A search was made for the share of Se replaced by S at which the lattice parameter c of WMoSe4 (P-6m2) equals 12.27 Å to within 0.03 Å, using PBE+D3(BJ) as implemented in VASP. Calculations are available only at 0, 25, 50, 75 and 100 %, so the search is confined to these settings.

A first run at 100 % produces 12.10 Å. With the first run placed at one end of the range of settings and its result too low, the remaining candidates all lay on one side, and the following run, at 50 %, gave 12.40 Å.

From the last two runs, a linear estimate puts the target at roughly 72 %. The closest setting that can be used is 75 %, where the value is 12.27 Å. That result falls within the tolerance, which brought the search to an end.